The task is to pick out, from 10 crystals that contain selenium, one with a band gap of 2.25 eV within 0.10 eV. The candidates are calculated singly with PBE0 in VASP. For the geometry, we relied on structures relaxed earlier with PBEsol. Below is the mean atomic mass for every candidate, known before the search starts.

| candidate | mean atomic mass (u) |
|---|---|
| Sr4SeS3 (Pm-3m) | 65.70 |
| Cd2Pb2SeS3 (P3m1) | 101.80 |
| Li2AlGaSe4 (Pc) | 53.31 |
| Zn3Hg3Te4Se2 (Cm) | 122.19 |
| ZnCdTeSe (R3m) | 96.09 |
| Sc2Sn2Te4Se (Cm) | 101.86 |
| ScAgSe2 (P-3m1) | 77.69 |
| ZnCdSe2 (P3m1) | 83.93 |
| BeCdSeS (P3m1) | 58.11 |
| Cs2YAsSe (P-6m2) | 101.72 |

Previous calculations on crystals that contain selenium show a pattern: where the mean atomic mass is higher, the band gap is mostly smaller. This steers our choice. The first candidate is Li2AlGaSe4, and it gives 4.14 eV. The result is above the target, so the next pick has a higher mean atomic mass. That is ZnCdTeSe, with 96.09 u, and it gives 2.26 eV. That matches the target of 2.25 eV, so this crystal is our answer and the search is done.